**Search among crystals that contain scandium for a set maximum zone-centre phonon frequency without LO shift**

The search covers 10 crystals that contain scandium, and ends when a candidate with a maximum zone-centre phonon frequency without LO shift of 224 cm⁻¹, within 30 cm⁻¹, is found. Each PBEsol calculation is done in VASP 6.6.1. Each candidate's volume per atom is already known from earlier work and is given in the table below.

```
candidate      structure  volume per atom (Å³)
LuScNi2Sb2           R3m                  19.0
ScTaO4              P2_1                  10.8
ScInO3              R-3c                  12.3
Sc3AlC             Pm-3m                  17.9
LuScAl2O6          Fm-3m                   9.5
YSc2InN4            C2/m                  12.3
ScAuSn      half-Heusler                  22.1
ScAl2InS6             R3                  19.1
Ca2ScTaO6          Fm-3m                  12.8
YScIn2N4              Cm                  12.7
```

Candidates are picked using a trend seen in earlier results for crystals that contain scandium, where a larger volume per atom mostly goes with a lower maximum zone-centre phonon frequency without LO shift.

LuScAl2O6 is tried first and gives 921 cm⁻¹. As the result is too high, the search moves to a larger volume per atom, choosing ScAuSn (22.1 Å³). This gives 208 cm⁻¹. This crystal is therefore the one that was looked for, and no further candidates need checking.